Finding the right biaxial strain in the (001) plane for a chosen volume per atom in Sc3Co2Ge3 (Cmcm)

The goal is a volume per atom of 16.20 Å³ for Sc3Co2Ge3 (Cmcm), give or take 0.04 Å³. The question is what biaxial strain in the (001) plane gets there. We use MACE-MPA-0 calculations in MACE 0.3.16 to find out. Runs were possible at a fixed set of settings only. These were -2, -1, 0, +1 and +2 %.

We start at 0 %. The result is 16.39 Å³. The current value is too high. Here the physics helps, since stretching a crystal usually gives it more volume. The next setting is therefore −2 %. It gives 16.05 Å³. A straight line through the last two runs hits the target at about −1.1 %. The nearest available setting is −1 %. It gives 16.22 Å³. The value is within the tolerance. No further runs are needed.